Strain along [010] under uniaxial stress as a control on the density of TiTaVSi6 (P2)

For TiTaVSi6 (P2), the question is which strain along [010] under uniaxial stress yields a density of 6.098 g/cm³ within 0.008 g/cm³. Calculations with PET-MAD-S 1.6, carried out in UPET, provide the answer. Calculations are available only at the following settings: 0, +1, +2 and +3 %.

A first calculation at +2 % gives a value of 6.040 g/cm³. The current value is too low, and the physics offers a clear guide here: stretching a crystal usually lowers its density. Following this, the search turns to +1 %, where the value is 6.082 g/cm³. The change was in the right direction but too small, so we go on to 0 % and obtain 6.120 g/cm³. The settings 0 % and +1 % are neighbours in the available range, and the target of 6.098 g/cm³ lies between their results, yet neither result falls within the tolerance. The closest is +1 %, with 6.082 g/cm³. A straight line between the two results would reach the target at about +0.6 %.